## On the dependence of the volume per atom of MgO (rock salt) on strain along [110] under uniaxial stress

The question taken up next concerns MgO (rock salt): which strain along [110] under uniaxial stress gives it a volume per atom of 9.02 Å³, to within 0.01 Å³? It is settled by calculations with r2SCAN0 in VASP. Calculations are available at -2.25, -1.5, -0.75 and 0 % and at no other settings.

The first run, at 0 %, gives 9.07 Å³. With the current result too high, the next step follows from the fact that stretching a crystal usually gives it more volume. That step is -0.75 %, and its value is 9.02 Å³. That is close enough to the target of 9.02 Å³, so no further run is needed.